This section looks for the biaxial strain in the (010) plane that brings the density of RhRu11 (Amm2) to 12.30 g/cm³ within 0.04 g/cm³. Each run is a PET-OMat-S calculation in UPET 0.3.1. Runs can only be done at the following settings: -2.4, -1.2, 0, +1.2 and +2.4 %.

We start at +1.2 % and get 11.99 g/cm³. It helps to remember that stretching a crystal usually lowers its density. Our value is too low, so 0 % is the next setting on the right side, and it gives 12.19 g/cm³. From the last two runs, a linear estimate puts the target at roughly -0.7 %. We run at -1.2 %, as close as we can get, and obtain 12.39 g/cm³. The search ends without a match. The results for -1.2 % and 0 %, which sit next to each other, bracket the target of 12.30 g/cm³, yet both miss it by more than the tolerance. -1.2 % is closer, at 12.39 g/cm³, and a linear estimate puts the target at about -0.7 %.

For reference, here are all of the runs in the order they were carried out.

\begin{tabular}{lr}
\hline
strain (\%) & density (g/cm³) \\
\hline
1.2 & 11.99 \\
0 & 12.19 \\
-1.2 & 12.39 \\
\hline
\end{tabular}